Searching films with (11-20) faces for a wanted electron affinity

I want to find which of 11 films with (11-20) faces has an electron affinity of 4.599 eV, within 0.040 eV. I calculate the electron affinity for one candidate at a time with LDA in VASP 6.6.1. All geometries come from an earlier relaxation with PBEsol. Here is the band gap of each candidate, as known from earlier work:

```
candidate          crystal structure                     film  band gap (eV)
Mg2AsI(11-20)                   P3m1                    4.1 Å          1.198
TiSiC2(11-20)                   P3m1                    9.7 Å          0.898
ZnGeN2(11-20)                    R3m                    9.5 Å          0.365
MgZnSe2(11-20)                  P3m1                    8.2 Å          2.296
GeSnTeS(11-20)                   R3m                    8.2 Å          0.643
Sc2InCu3O6(11-20)                  –  10 Å, In at the surface          0.993
SiGe2Pb(11-20)                  P3m1                   10.4 Å          0.209
MgSiN2(11-20)                   P3m1                   10.8 Å          1.667
AlGaInAs3(11-20)                P3m1                    4.1 Å          1.589
ScAl2InN4(11-20)                P3m1                    5.0 Å          1.161
Al2AsP(11-20)                    R3m                    7.9 Å          1.158
```

I go by a trend among films with (11-20) faces: a larger band gap usually comes with a smaller electron affinity. The first candidate is MgZnSe2(11-20), and its electron affinity comes out as 3.940 eV. That falls short, so I went to a smaller band gap with AlGaInAs3(11-20) (1.589 eV): 3.921 eV. I expected AlGaInAs3(11-20) to come closer, but it moved away. The band gap does not tell the whole story. To bring the value up I chose TiSiC2(11-20), whose band gap of 0.898 eV is smaller. Its result is 3.654 eV. With TiSiC2(11-20) the result got further from the target, so the band gap alone does not decide it. To bring the value up I chose SiGe2Pb(11-20), whose band gap of 0.209 eV is smaller. Its result is 4.606 eV. Good enough: this crystal meets the target, and it took four runs.